This search asks which biaxial strain in the (001) plane gives TaWMo3 (Cm) a volume per atom of 15.79 Å³, within 0.02 Å³. The calculations are done with MACE-MPA-0 in MACE 0.3.16. Runs can be done at -3.6, -2.4, -1.2 and 0 %, but not at any setting in between or beyond.

The search begins at -2.4 %, with a result of 15.95 Å³. The value we have is too high, and we know that stretching a crystal usually gives it more volume. That points us to -3.6 %. This run gives 15.80 Å³. That is close enough to the target of 15.79 Å³, so the search ends after two runs.